The task is to find the share of Al replaced by Ga that brings the mean nearest-neighbour distance of AlAgS2 (P3m1) to 2.414 Å, within 0.001 Å. Each run is a calculation with HSE06 in VASP 6.6.1. The calculations are limited to the settings 0, 33.3, 66.7 and 100 %.

We begin at 0 %. The result is 2.411 Å. A first result below the target at the outermost setting leaves only one direction open. The search therefore turns to 66.7 % and finds 2.421 Å. We draw a straight line through the last two results. It meets the target near 20 %. We run at 33.3 %, the closest setting, and get 2.414 Å. The result agrees with the target 2.414 Å within the tolerance. We stop after three runs.